This search determines the pressure that brings the volume per atom of HfWTeS3 (P3m1) to 20.04 Å³ (tolerance 0.04 Å³). Each run is a PBE+D3(BJ) calculation in GPAW. Runs are available only at 0, 0.5, 1, 1.5 and 2 GPa.

Run 1 at 1 GPa: 20.42 Å³.

The last result is too high. Given that pressure lowers the volume per atom, the search continues with 1.5 GPa. The result there is 20.22 Å³.

The last two results, joined by a straight line, point to about 1.95 GPa. We run the nearest available setting, 2 GPa, and obtain 20.03 Å³.

The search is complete after three runs, since this value is within the tolerance.